Which biaxial strain in the (0001) plane gives Cu3Ge (P-6m2) a strain normal to the plane of 0.7 %? A result within 0.1 % counts as a hit. Runs are made with PET-OMat-S in UPET 0.3.1. Only a fixed set of settings is available. These are -1.5, -0.75, +0.75 and +1.5 %.

A first run at -1.5 % gives 1.4 %. The result so far is too high. We know that a crystal that is stretched in a plane usually gets thinner across it. So the next run uses -0.75 %. It gives 0.6 %. This value is close enough to the target. No further runs are needed.